Locating a crystal with a chosen bulk modulus among crystals of space group P2/m

Among 10 crystals of space group P2/m, we seek one whose bulk modulus equals 53 GPa within 9 GPa. The bulk modulus is computed with PET-OMat-S in UPET, for a single candidate per run. Earlier calculations already give the volume per atom for every candidate. These values are collected in the following table.

```
candidate     volume per atom (Å³)
ZrHf2WN4                    11.386
HfTiCr2N4                    9.715
NaScZn4As4                  20.117
TaW7                        16.378
LiV2AgO4                    12.466
Cu2Au3Pd2Si3                15.791
Au3PdSn4                    23.047
TiTaNb2C4                   11.094
HfTaNb2N4                   11.160
Al2InNi                     16.759
```

Among crystals of space group P2/m, a larger volume per atom mostly goes with a lower bulk modulus, as earlier results show. We use this to choose which candidate to calculate. The first calculation, for LiV2AgO4, gives 121 GPa. We are above the target and go to a larger volume per atom: the calculation for Cu2Au3Pd2Si3, with a volume per atom of 15.791 Å³, yields 128 GPa. Against expectation, the value for Cu2Au3Pd2Si3 moved away from the target. We keep in mind that the volume per atom is only a rough guide and carry on. Since we are above the target, we move to a larger volume per atom. NaScZn4As4, at 20.117 Å³, gives 59 GPa. The search is complete: this is the crystal we were after, found after three runs.